Matching a desired shear modulus among crystals of three elements

Among 10 crystals of three elements, the search looks for one whose shear modulus comes to 27.94 GPa, give or take 6.00 GPa, calculating candidates one by one with PET-OMat-S in UPET. For every candidate, the mean nearest-neighbour distance is known from previous calculations, as the following table shows.

<table>
<tr><th>candidate</th><th>structure</th><th>mean nearest-neighbour distance (Å)</th></tr>
<tr><td>Ta4AsP3</td><td>C2</td><td>2.54</td></tr>
<tr><td>Sn3Se2S</td><td>Immm</td><td>2.97</td></tr>
<tr><td>TaSeN</td><td>P4/nmm</td><td>2.38</td></tr>
<tr><td>MoSi2C3</td><td>P6_3mc</td><td>1.91</td></tr>
<tr><td>AlGa2Sb3</td><td>I-4m2</td><td>2.69</td></tr>
<tr><td>Si3Sn4Pb</td><td>Pmm2</td><td>2.64</td></tr>
<tr><td>VW2N3</td><td>Pmn2_1</td><td>2.14</td></tr>
<tr><td>WMo2N3</td><td>P6_3/mmc</td><td>2.18</td></tr>
<tr><td>Be6TeSe5</td><td>Cm</td><td>2.25</td></tr>
<tr><td>CrFePt2</td><td>Pmmm</td><td>2.66</td></tr>
</table>

For crystals of three elements, previous calculations show that those with a larger mean nearest-neighbour distance usually have a lower shear modulus, and the search makes use of this trend.

The first candidate is WMo2N3, and its shear modulus comes out at 219.15 GPa. The value lies above the target. A larger mean nearest-neighbour distance is needed, and AlGa2Sb3, with 2.69 Å, gives 29.83 GPa. The result sits close enough to the target to settle the matter, and the search ends with this crystal after two runs.